### Finding a suitable elastic constant C33 among crystals that contain vanadium

We ask which of 9 crystals that contain vanadium has an elastic constant C33 of 310.03 GPa, within 10.00 GPa. The elastic constant C33 is calculated with PET-OMat-S in UPET 0.3.1, one candidate at a time. Earlier calculations provide the volume per atom for all of the candidates, summarised in the table that follows.

```
candidate,volume per atom (Å³)
Ba2VAsO6 (P4/mmm),13.4
VW2Si5Ge (I4mm),13.7
HfTiVN3 (P3m1),10.1
SrV2C2 (P4mm),17.1
VAl (P4/mmm),14.3
VWN2 (P4/mmm),9.7
VGaSiC (P3m1),15.1
La2VMnO6 (R-3),12.8
VSnBC (P3m1),13.2
```

Among crystals that contain vanadium, a larger volume per atom has mostly gone together with a lower elastic constant C33 in earlier results, and the search makes use of this.

The first candidate is VSnBC, and its elastic constant C33 comes out as 87.57 GPa. Since the value is too low, we move to a crystal with a smaller volume per atom, namely VWN2 at 9.7 Å³. Its result is 618.47 GPa. Since the value is too high, we move to a crystal with a larger volume per atom, namely La2VMnO6 at 12.8 Å³. Its result is 213.99 GPa. That falls short of the target, which points to a smaller volume per atom. The next candidate is HfTiVN3 (10.1 Å³), and it yields 414.73 GPa. After four runs, the search closes without finding the crystal it was looking for. Judging from the results and the guiding rule, that crystal should have a volume per atom somewhere between 10.1 Å³ and 12.8 Å³, yet no remaining candidate lies in this interval. The nearest value obtained was 213.99 GPa, for La2VMnO6.